Calculations with PBEsol in Quantum ESPRESSO were used to determine at which pressure the lattice parameter b of CuIrMo2 (Pmm2) comes to 4.333 Å, within 0.002 Å. Runs are available at 0, 2, 4, 6 and 8 GPa and at no other settings, which means the setting in question can only be one of these.

Starting at 0 GPa, the calculation gives 4.352 Å.

It is known that pressure usually shortens the lattice parameters. With the current value too high, this pointed the search toward 2 GPa, and the run there gave 4.342 Å.

A straight line through the last two runs reaches the target at about 3.8 GPa, so the nearest available setting, 4 GPa, is taken next and gives 4.333 Å.

This lies within the tolerance, so the search ends here after three runs.